# Looking among crystals that contain sulfur for one with a given band gap

Here the task is to pick, out of 11 crystals that contain sulfur, one whose band gap is 0.574 eV, within 0.040 eV. Each candidate is run separately with LDA in CP2K. For the structures themselves, a prior relaxation with r2SCAN+rVV10 was used.

For all candidates, the mean atomic mass is known beforehand:

```
candidate         mean atomic mass (u)
GeSnSeS (Pm)                     75.59
H2C9S2I2N2 (P-1)                 26.83
Pb4TeSeS2 (Pm)                  137.44
Ge4TeSeS2 (Pm)                   70.15
Mo4Te3S5 (Cm)                    77.24
Sn4TeSeS2 (Pm)                   93.19
In4Te3S3 (C2/m)                  93.83
Ga4Te3S3 (C2/m)                  75.79
Bi4Te3S3 (C2/m)                 131.49
Cd4TeSeS2 (P4mm)                 90.04
MoS2 (P6_3/mmc)                  53.36
```

For crystals that contain sulfur, earlier results suggest that a higher mean atomic mass usually comes with a smaller band gap, so the choice follows that trend.

A first run on H2C9S2I2N2 yields 1.350 eV. Too high. Moving to a higher mean atomic mass, the next candidate is Mo4Te3S5 at 77.24 u, giving 0.576 eV. This crystal matches 0.574 eV within tolerance, which ends the search.